Using CP2K at the PBE level, we searched for the thickness of a film with (100) faces giving WO3 (P4/ncc) a band gap of 0.954 eV, within 0.080 eV. Calculations can only be run at the following settings: 5.3, 8, 10.7 and 13.4 Å.

Starting at 8 Å, we obtain 1.811 eV.

Too high, but a single run gives no direction, so we added a run at 5.3 Å. It gives 2.641 eV.

Wrong direction: the other side, at 10.7 Å, yields 1.387 eV.

The change was in the right direction but too small, so the next run is at 13.4 Å, giving 1.001 eV.

That falls within the tolerance, which ends the search after four runs.